Question: at what pressure is the density of GaAlSb2 (P-4m2) equal to 5.36 g/cm³, within 0.02 g/cm³? Method: PBEsol+D3(BJ) calculations with GPAW. The choice is limited to 0, 2, 4 and 6 GPa, the only settings at which runs can be made.

A first run at 0 GPa gives 5.05 g/cm³. Because pressure raises the density, a value that is too low points to 2 GPa. That run gives 5.21 g/cm³. A straight line through the last two runs reaches the target at about 3.9 GPa. The nearest available setting is 4 GPa, which gives 5.36 g/cm³. The result is within the tolerance, so no more runs are needed. The search took three runs.